Screening crystals of space group P3m1 for a target minimum direct gap

To find which of 8 crystals of space group P3m1 came to a minimum direct gap of 2.019 eV, within 0.100 eV, candidates were calculated singly in VASP with G0W0@PBEsol. Structural relaxation had been done beforehand with PBE. The following table gives the known mean atomic mass of each candidate.

```
candidate  mean atomic mass (u)
AlGa2B3N6                  23.6
AlIn3N4                    53.4
YScGaN3                    40.9
SiGe                       50.4
AlBN2                      16.5
Si3SnC4                    31.4
Na3Li3P2                   19.0
ScAl3N4                    22.7
```

Among crystals of space group P3m1, a higher mean atomic mass had mostly gone with a smaller minimum direct gap in earlier results. The choice was guided by this.

1. Si3SnC4 was calculated first. Its minimum direct gap was 3.376 eV.
2. Too high. The search moved to a higher mean atomic mass and chose YScGaN3, at 40.9 u, which gave 2.685 eV.
3. Drawing a straight line through the previous two results pointed to a mean atomic mass of about 50.1 u. Among those left, SiGe (50.4 u) was closest. Its result was 1.105 eV.

The search stopped at this point. Its guiding rule, applied to the results obtained so far, pointed to a mean atomic mass between 40.9 u and 50.4 u. No untried candidate had a mean atomic mass in that interval. The nearest value found was 2.685 eV, for YScGaN3.